The aim of this search is to find which of 15 single layers that contain oxygen has an electron affinity of 5.0 eV, within 0.2 eV. The electron affinity is calculated with PBE in VASP 6.6.1 for one candidate at a time.

The following table collects the mean nearest-neighbour distance of every candidate, taken from earlier calculations.

| candidate | mean nearest-neighbour distance (Å) |
|---|---|
| SnO2 | 2.12 |
| LaBiSeSO | 2.56 |
| MoO2 | 2.04 |
| LaBiSe2O | 2.62 |
| ZnSn2O3 | 2.11 |
| Hg2MoO4 | 1.92 |
| GeO2 | 1.79 |
| Pb2SO | 2.62 |
| MgZnO2 | 2.09 |
| CdAsO3 | 1.88 |
| Pb4SO3 | 2.40 |
| PbO2 | 2.24 |
| BrO3 | 1.71 |
| Bi2S2O | 2.52 |
| Sb2Te2O | 2.50 |

Earlier results suggest a useful rule for single layers that contain oxygen: where the mean nearest-neighbour distance is larger, the electron affinity is mostly smaller. The search followed this rule in choosing candidates. Starting with CdAsO3, the calculated electron affinity is 6.3 eV. Since the result lies above the target, the next candidate should have a larger mean nearest-neighbour distance. This is ZnSn2O3, with 2.11 Å, and its calculation gives 2.9 eV. The last two results define a straight line that reaches the target at a mean nearest-neighbour distance of about 1.97 Å. Of the candidates not yet calculated, Hg2MoO4 (1.92 Å) is closest, and its result is 4.7 eV. After three runs, the search stops here. The mean nearest-neighbour distance of the wanted crystal should lie between 1.88 Å and 1.92 Å, as follows from the results gathered so far and from the rule used to guide the search. No untried candidate has a mean nearest-neighbour distance in this range, and the nearest value found was 4.7 eV for Hg2MoO4.